Setting the pressure to match a wanted minimum direct gap for Sr2TiSnO6 (Fm-3m)

We want to find the pressure at which Sr2TiSnO6 (Fm-3m) has a minimum direct gap of 4.79 eV, give or take 0.01 eV. The runs use HSE06 in VASP 6.6.1. The structures used here were relaxed beforehand with PBE. Only the following settings are available for runs: 0, 1.5, 3, 4.5 and 6 GPa.

Running at 0 GPa first, we obtain 4.72 eV.

With the first run at the end of the range already too low, every remaining candidate lies on one side. The workflow picks 1.5 GPa and obtains 4.76 eV.

From the last two runs, a linear estimate lands at about 2.6 GPa. The closest setting we have is 3 GPa. There the value is 4.81 eV.

This search finishes without a setting inside the tolerance. The target of 4.79 eV sits between the results of the neighbouring settings 1.5 GPa and 3 GPa. The better of the two is 3 GPa, giving 4.81 eV, and a straight line between them meets the target at roughly 2.4 GPa.